This section looks for the biaxial strain in the (001) plane that gives W2Si3C5 (I-4m2) a mean nearest-neighbour distance of 1.9149 Å, within 0.0008 Å. All runs use PET-OMAD-S in UPET 0.3.1. Calculations are available only at -3, -2, -1 and 0 %.

The first run is at -3 %. It gives 1.9040 Å. A result that is too low calls for a change of setting. The change is chosen because stretching a crystal usually moves its atoms apart. -2 % is taken next. It yields 1.9096 Å.

By a straight line through the last two results, the target lies at about -1.1 %. Of the available settings, -1 % is nearest. It yields 1.9151 Å. This is within the tolerance. The search ends here.